With PBEsol in VASP, 11 films that contain lithium are calculated one at a time until an ionisation energy within 0.10 eV of 5.17 eV is found. Earlier calculations give the following values of band gap for the candidates.

```
candidate       crystal structure    film  band gap (eV)
LiInO2(11-20)                R-3m   6.4 Å           1.55
LiF(001)                rock salt   4.0 Å           6.89
LiAlS2(11-20)                P3m1   5.6 Å           2.86
LiAgCl2(110)               P4/mmm   5.3 Å           1.66
Li2O(111)            antifluorite  15.9 Å           3.04
KLiZnS2(100)                I-4m2   5.9 Å           1.41
LiInF4(010)                  Pbcn  17.6 Å           3.17
LiScTe2(11-20)                R3m   4.6 Å           1.68
Li3Bi(0001)              P6_3/mmc   4.2 Å           0.90
CaLi2GeO4(100)              I-42m  10.3 Å           3.58
NaLiS2(010)                  C2/m   4.6 Å           1.84
```

For films that contain lithium, previous results show that the ionisation energy is mostly higher where the band gap is larger. The next candidate is chosen with this in mind. The search starts with LiF(001), which gives 7.69 eV. Above target. Next: CaLi2GeO4(100), smaller band gap (3.58 eV). Result: 7.03 eV. Since the value lies above the target, NaLiS2(010) is chosen for its smaller band gap of 1.84 eV. Its result is 5.20 eV. The crystal sought has thus been found, and the search is complete.